This section searches 10 crystals of three elements for a volume per atom of 14.7 Å³, with a tolerance of 0.6 Å³. The volume per atom of each candidate is computed in turn with VASP at the optB86b-vdW level.

Each candidate is listed below with its known mean atomic mass.

\begin{tabular}{lr}
\hline
candidate & mean atomic mass (u) \\
\hline
MgGeP2 (P-4m2) & 40 \\
HgSiN2 (P-6m2) & 64 \\
GeBi2Te4 (R-3m) & 143 \\
InTl3S4 (I422) & 107 \\
Sc3Ga2N5 (I4/mmm) & 34 \\
HfMo2Si6 (C222) & 60 \\
Fe2PdPt (P4/mmm) & 103 \\
WTeSe (P6\_3mc) & 130 \\
Sn4PbSe5 (I4/mmm) & 108 \\
LaIr3Pb2 (P6/mmm) & 188 \\
\hline
\end{tabular}

Earlier results for crystals of three elements show that those with a higher mean atomic mass mostly have a larger volume per atom. This was used to guide the choice. The first calculation is for WTeSe and gives 22.9 Å³. The value exceeds the target. Next is HgSiN2, whose mean atomic mass is lower, at 64 u. The result is 14.8 Å³. With this result the search is complete: this crystal is the one required.